# Finding the right biaxial strain in the (001) plane for a chosen minimum optical phonon frequency in PaYO4 (I4_1/amd)

At which biaxial strain in the (001) plane does the minimum optical phonon frequency of PaYO4 (I4_1/amd) reach 123.89 cm⁻¹, within 1.00 cm⁻¹? Calculations with PBEsol in the unnamed code can answer this. Runs were possible at a fixed set of settings only. These were 0, +1.5, +3 and +4.5 %.

A first calculation at +4.5 % gives 112.78 cm⁻¹. The search began at an extreme setting. The result came out too low. Only settings on one side can raise it, so +1.5 % is next. The new value is 132.04 cm⁻¹. Draw a straight line through the last two points. It reaches the target near +2.8 %. At +3 %, the nearest option, the result is 124.01 cm⁻¹. This is close enough to the target of 123.89 cm⁻¹. The search stops after three runs.